Searching crystals that contain arsenic for a wanted effective hole mass

The target is an effective hole mass of 0.126 mₑ, within 0.008 mₑ, among 12 crystals that contain arsenic. Each candidate's effective hole mass is calculated in turn with GLLB-SC in GPAW. The geometries come from a prior relaxation with r2SCAN.

Below is the minimum direct gap of each candidate, taken from earlier calculations.

```
candidate     structure  minimum direct gap (eV)
BAs         zinc blende                     3.86
Al3InAs2P2         Pmm2                     2.34
B3AsP2           Cmc2_1                     1.83
BaAsH               R3m                     2.24
As2O3              Fdd2                     5.81
GaAs           wurtzite                     0.96
Al4AsP3              Cm                     2.82
SrAs2C             R-3m                     1.54
GaAlAs2             R3m                     1.55
MgGeAs2           I-42d                     1.61
SrMg2AsP           P3m1                     3.41
AlAs        zinc blende                     3.32
```

In earlier results for crystals that contain arsenic, the effective hole mass was mostly larger where the minimum direct gap was larger. I took this as the guide for the search.

As2O3 comes first. The calculation gives 1.417 mₑ.

Above the target. GaAs has a smaller minimum direct gap, 0.96 eV, and gives 0.126 mₑ.

This crystal is the one being sought, so the search ends after two runs.